At which biaxial strain in the (010) plane does the density of TiTa5Ru6 (P2/m) reach 14.14 g/cm³, within 0.02 g/cm³? We answer this with a series of r2SCAN calculations in VASP. Only the settings -3, -2, -1 and 0 % were available for the calculations, and any answer must be drawn from them.

Starting at 0 %, the calculation returns 13.87 g/cm³. The value so far was too low. Because stretching a crystal usually lowers its density, the next run used -2 %, which gave 14.15 g/cm³.

The value is therefore acceptable, and the search concludes after two runs in total. By interpolation between the runs, the setting for exactly 14.14 g/cm³ is about -1.93 %.